What pressure gives NiCuPdSn (F-43m) the Fermi velocity we are after

To find the pressure at which NiCuPdSn (F-43m) has a Fermi velocity of 7.56 ×10⁵ m/s (within 0.02 ×10⁵ m/s), I did a series of SCAN runs with VASP. The calculations can only be run at 0, 2.5, 5 and 7.5 GPa.

I started at 0 GPa, which gave 7.33 ×10⁵ m/s. The opening run took the setting at one limit of the range and fell short. Every remaining candidate therefore lay on one side, and 2.5 GPa came next, giving 7.45 ×10⁵ m/s. A linear estimate from the last two points puts the target at roughly 4.8 GPa, so the next run was at 5 GPa, the closest available setting, giving 7.55 ×10⁵ m/s. That falls within the tolerance, so no further runs were needed.